Calculations with PBEsol in GPAW are used to determine the strain along [001] under uniaxial stress at which the volume per atom of Al4CuAu (I422) equals 16.03 Å³, within 0.02 Å³. The settings at which a calculation may be performed are restricted to -1, 0, +1 and +2 %.

First, the calculation is carried out at -1 %. The result is 15.90 Å³. The next setting is fixed by the observation that stretching a crystal usually gives it more volume. As the present value is too low, the run is made at 0 %. It gives 15.98 Å³. From a linear estimate based on the last two results, the target should be reached near +0.6 %. The run is therefore made at +1 %, the closest setting available, and 16.07 Å³ is obtained. No setting meets the tolerance. The neighbouring settings 0 % and +1 % give results on either side of 16.03 Å³, and the nearer of them, from +1 %, is 16.07 Å³. Linear interpolation between the two places the target at about +0.6 %.